### Searching crystals of three elements for a chosen band gap

Among 11 crystals of three elements, we look for one whose band gap is 1.6 eV, give or take 0.2 eV, using AM05 in ABINIT 10.8.3 to calculate one candidate after another. Before these calculations, the crystal structures were relaxed with PBEsol. The mean atomic mass of every candidate is already known and listed below.

```
candidate  structure  mean atomic mass (u)
InAuO         P4/mmm                 109.3
Cs4SeS4        P-43m                  82.1
SrTiN2        P4/nmm                  40.9
InPO4       I4_1/amd                  35.0
GaInAs2          R3m                  83.6
HfGeO4          Cmmm                  52.5
MgBe2N2        P-3m1                  14.1
ZrTi7Si8        Amm2                  40.7
TaVO4           Cmmm                  49.3
Si3GeO8         C2/m                  23.7
GaInN2           R3m                  53.1
```

Earlier results for crystals of three elements show that those with a higher mean atomic mass mostly have a smaller band gap. This guides the choice of the next candidate. First up is MgBe2N2, which gives 4.0 eV. Since the result is too high, the search turns to HfGeO4, whose mean atomic mass is higher at 52.5 u. Its result is 1.6 eV. This is the crystal the search was looking for, found after two runs.